**Picking out one of the crystals of four elements by its band gap**

Our goal is a band gap of 1.659 eV, within 0.060 eV, among 10 crystals of four elements. We compute the band gap of one candidate after another with LDA in SIESTA 5.4.2. Earlier calculations give the formation energy of each candidate:

```
candidate,structure,formation energy (eV/atom)
Cd4TeSe2S,Cm,-0.4938
Rb2TaNbO6,Fm-3m,-2.9868
RbNaPb2F6,P4/mmm,-2.5302
ZnCd3Te2S2,Cmm2,-0.4719
Ga6As4PN,Cm,-0.3029
ZnHgTeS,P3m1,-0.3441
TiTaVSi6,P2,-0.6107
Sc2GaInN4,P2/m,-1.4092
Zn3AlInO6,R3m,-2.2841
In5Ag3Sn3Sb,Amm2,0.0401
```

Earlier results on crystals of four elements point to a trend: where the formation energy is higher, the band gap is mostly smaller. This trend guides the choice.

We start with ZnCd3Te2S2, whose band gap comes out at 0.575 eV. Too low. A lower formation energy should help, so we try Sc2GaInN4 (-1.4092 eV/atom) and get 1.508 eV. That is too low, so we turn to a crystal with a lower formation energy: Zn3AlInO6, with -2.2841 eV/atom. It gives 1.597 eV. The last two results, on a straight line, place the target at a formation energy near -2.8936 eV/atom. Rb2TaNbO6 lies closest with -2.9868 eV/atom and gives 1.619 eV. This is the crystal we are looking for, so the search stops here.